Which of 11 crystals of two elements has a band gap of 3.7 eV, within 0.2 eV? Candidates are calculated one by one with G0W0@PBEsol in VASP 6.6.1. The crystal structures used here had been relaxed with rVV10.

Available beforehand: mean atomic mass for every candidate.

| candidate | structure | mean atomic mass (u) |
|---|---|---|
| GeSe | Pnma | 75.8 |
| MoSe2 | P6_3/mmc | 84.6 |
| GaSe | R3m | 74.3 |
| MgO | P4/mmm | 20.2 |
| GeS | Cmcm | 52.3 |
| GeS | Pnma | 52.3 |
| MoS2 | R3m | 53.4 |
| BN | P6_3/mmc | 12.4 |
| BN | P-6m2 | 12.4 |
| MoTe2 | R3m | 117.0 |
| PbO | P4/nmm | 111.6 |

Among crystals of two elements, earlier results link a higher mean atomic mass to a smaller band gap in most cases. The search uses this to pick the next candidate.

First candidate: MoTe2. Band gap: 1.0 eV. This lies below the target. A crystal with a lower mean atomic mass is tried next: MoS2, at 53.4 u. The result is 1.3 eV. Result too low. Next candidate BN (P6_3/mmc), mean atomic mass 12.4 u, lower than before. Result 5.2 eV. A straight line through the last two results puts the target at a mean atomic mass of about 28.2 u. Closest remaining: MgO (20.2 u), giving 3.8 eV. Result for MgO, 3.8 eV, satisfies the target of 3.7 eV after four runs.